This section determines the strain along [001] under uniaxial stress at which the volume per atom of Co10NiPd5 (Pm) reaches 12.003 Å³, within 0.008 Å³. The question is answered by calculations with PBEsol in the unnamed code. Results can be obtained at -1, 0, +1 and +2 %, and at no other settings.

At 0 %, the first run produces a value of 11.884 Å³. The result so far is too low. The relation that stretching a crystal usually gives it more volume determines the side on which the search continues, and the calculation at +2 % yields 11.998 Å³. With this result the target of 12.003 Å³ is met within the tolerance, and the search is complete.